Calculations with PBEsol in VASP serve to find the pressure at which the volume per atom of LiZr2Hf (Pmm2) equals 20.485 Å³ within 0.070 Å³. Calculations are available only at 0, 1.5, 3, 4.5 and 6 GPa.

The initial run at 0 GPa yields 20.885 Å³. Since pressure lowers the volume per atom and the present value is too high, 1.5 GPa is the natural next setting. It yields 20.461 Å³.

With this value inside the tolerance, no further runs are needed. Interpolation between the runs puts exactly 20.485 Å³ at about 1.42 GPa.